This section concerns the share of P replaced by Se needed for the lattice parameter a of GaIn3P4 (Amm2) to reach 4.146 Å, within a tolerance of 0.004 Å. I ran MACE-MPA-0 calculations in MACE at successive settings. Calculations can be carried out only at the following settings: 0, 6.25, 12.5 and 25 %.

I started the search at 25 %, which gave 4.236 Å. Starting from an extreme setting gave a value that was too high. With every remaining setting on one side, 6.25 % was tried next, and the result was 4.165 Å. From a linear estimate through the last two points, the target should lie at roughly 1.2 %. I chose 0 % as the nearest available setting, which gave 4.146 Å. This is close enough to 4.146 Å to fall within the tolerance, so no further runs were needed.